To find at which biaxial strain in the (0001) plane the density of SnSe2 (CdI2 type) comes to 5.65 g/cm³, within 0.01 g/cm³, we ran calculations with rev-vdW-DF2 in CP2K. Only the settings -3, -1.5, 0, +1.5 and +3 % can be used for the calculations.

The first run, at 0 %, gives 5.69 g/cm³. With the result too high, the choice of the next setting follows from the fact that stretching a crystal usually lowers its density. Running +3 % gives 5.63 g/cm³.

From the last two runs, a linear estimate places the target near +2.0 %. The run at +1.5 %, the nearest available setting, gives 5.66 g/cm³. With this result inside the tolerance, the search for 5.65 g/cm³ is complete after three runs.

For reference, all runs are collected in the following table in the order they were made.

\begin{tabular}{lr}
\hline
strain (\%) & density (g/cm³) \\
\hline
0 & 5.69 \\
3 & 5.63 \\
1.5 & 5.66 \\
\hline
\end{tabular}